This protocol describes a search through 13 crystals of three elements for a band gap of 0.7 eV, within 0.1 eV. The candidates are calculated one by one with Quantum ESPRESSO at the PBE+D3(BJ) level. Structural relaxation was done beforehand, with PBEsol.

Before the search, the mean atomic mass of each candidate is available. The values are these:

| candidate | structure | mean atomic mass (u) |
|---|---|---|
| Al3AsP2 | Imm2 | 36.3 |
| Rb2SnBr6 | Fm-3m | 85.5 |
| RbKSe3 | Cm | 72.3 |
| GaInAs2 | R3m | 83.6 |
| Mg2SeS | R3m | 39.9 |
| Ga3As2P | Cm | 65.0 |
| Ca3BiP | Pmm2 | 72.0 |
| In2SbCl | Pmn2_1 | 96.7 |
| Hg3Se2S | Imm2 | 132.0 |
| Na3BrCl2 | P-6m2 | 36.6 |
| Al2SbAs | P3m1 | 62.7 |
| Al3GaSb4 | P-43m | 79.7 |
| Ga2CdS4 | I-4 | 54.3 |

The choice is guided by earlier results for crystals of three elements. In those, crystals with a higher mean atomic mass mostly show a smaller band gap.

1. Run 1: Al3GaSb4, which gives 0.5 eV.
2. That is too low, so a crystal with a lower mean atomic mass is next: RbKSe3, with a mean atomic mass of 72.3 u. It gives 0.7 eV.

This value matches the target of 0.7 eV, so the crystal is the one sought, and we stop here.